At which strain along [001] under uniaxial stress does MgF2 (rutile) have a basal-plane lattice thermal conductivity at 300 K of 16.29 W/(m K)? Tolerance 0.10 W/(m K). Runs use PBEsol in VASP 6.6.1. The available settings are -2, -1, 0, +1 and +2 %. Nothing in between can be run.

Started at 0 %. Result: 16.91 W/(m K).

Value too high so far. Direction unknown, so tried -1 %. Got 17.46 W/(m K).

A line through the last two points hits the target near +1.1 %. Closest option is +1 %. Got 16.30 W/(m K).

The result is within the tolerance. The search is finished after three runs.